## The pressure required for a target band gap of P (R-3m)

Calculations with r2SCAN in VASP are used to find the pressure that brings the band gap of P (R-3m) to 0.51 eV, within 0.10 eV. Relaxation of the crystal structures was done first, with HSE06+D3. Calculations are available only at the following settings: 0, 2, 4 and 6 GPa.

Starting at 4 GPa, the value comes out as 1.11 eV. The result lies above the target, and one run cannot show which way to move. The run at 0 GPa gives 3.17 eV. A straight line through the two latest runs gives about 5.2 GPa. Rounded to the nearest setting, 6 GPa, the run yields 0.45 eV. The result meets the target of 0.51 eV within the tolerance, so no further run is needed. The search took three runs.